### Locating the strain along [001] under uniaxial stress that sets the elastic constant C13 of ScAl2GaN4 (P4mm)

The question was at which strain along [001] under uniaxial stress the elastic constant C13 of ScAl2GaN4 (P4mm) comes to 150 GPa, within 1 GPa. We answered it with PBEsol calculations in Quantum ESPRESSO 7.5. The accessible settings are restricted to -1, 0, +1 and +2 %.

The starting point was +2 %, which gave 143 GPa. The search began at an extreme setting. That run gave a value below the target. All remaining candidates therefore lie on one side. The next run, at 0 %, gives 154 GPa. From the last two runs, a linear estimate puts the target at about +0.7 %. The run at the nearest setting, +1 %, yielded 148 GPa. No available setting meets the tolerance. The results for 0 % and +1 %, two adjacent settings, lie on either side of 150 GPa. The better of these is +1 %, giving 148 GPa. Interpolating linearly between them, the target would be reached at about +0.7 %.

The table below lists all runs described above in the order in which they were performed.

```
strain (%)  C13 (GPa)
2                 143
0                 154
1                 148
```